Task: search 15 crystals that contain sodium for a minimum direct gap of 0.756 eV within 0.100 eV, running PBEsol in VASP 6.6.1 for one candidate at a time.

Below, volume per atom for each candidate, taken from earlier calculations.

```
candidate,structure,volume per atom (Å³)
Na2PtC2,P-3m1,18.161
NaLi2LaBi2,P-3m1,25.152
NaGaTe2,I-42d,33.085
NaClO4,Cmcm,13.483
Na2TaNbO6,Amm2,16.612
NaMgHBr2,P2/m,20.782
Na2InH4ClO4,P4/nmm,13.129
Na3AgO3,P4_2/mnm,14.364
NaSbS3,R3c,22.508
CsNa2As,Heusler,28.148
NaMgP,P4/nmm,21.097
NaMgBi,P4/nmm,28.477
Na6LiAgS4,C2/m,22.776
NaMg2AlSe4,I-42m,26.160
NaBiSeS,I4_1md,24.396
```

Use the trend found earlier for crystals that contain sodium: a larger volume per atom mostly means a smaller minimum direct gap.

Candidate 1 is NaMgP, which gives 1.622 eV. The result is above the target, so we move to a larger volume per atom and take NaBiSeS, at 24.396 Å³. Result: 0.776 eV. Its value matches 0.756 eV within the tolerance, so this is the crystal looked for.